Candidate search by density across crystals that contain titanium

This memo reports a search among 13 crystals that contain titanium for one with a density of 7.307 g/cm³, to within 0.300 g/cm³. Candidates are calculated one after another with PBE using VASP 6.6.1. Listed below is the mean atomic mass of each candidate, known in advance.

```
candidate	structure	mean atomic mass (u)
HfTiSi2O8	I-4m2	34.21
TiAl2Co	I4/mmm	40.19
Sc2TiN3	Immm	29.97
Ba2TiRuO6	C2/m	51.96
TiWO4	P-42_1m	49.28
Ti2MnRu	P4/mmm	62.94
Ti2SiCN2	P3m1	27.31
TiCr4CN4	P3m1	32.39
Ba2ZrTiO6	Fm-3m	50.97
TiCo3Ir3Mo	Pm	112.16
Ba2ZrTiS6	Pmm2	60.61
BaTiH2Se2	Pmm2	57.53
TiTaWN3	Cm	75.78
```

As earlier results for crystals that contain titanium show, a higher mean atomic mass usually means a higher density. Candidates are chosen with this in mind.

The first candidate is BaTiH2Se2, and its density comes out as 5.527 g/cm³.

Since the result falls short, TiTaWN3 is chosen for its higher mean atomic mass of 75.78 u. Result: 12.213 g/cm³.

From the last two results, a linear estimate calls for a mean atomic mass of roughly 62.39 u. Next is Ti2MnRu, with 62.94 u, returning 7.497 g/cm³.

Target of 7.307 g/cm³ met. This crystal is the one the search was after.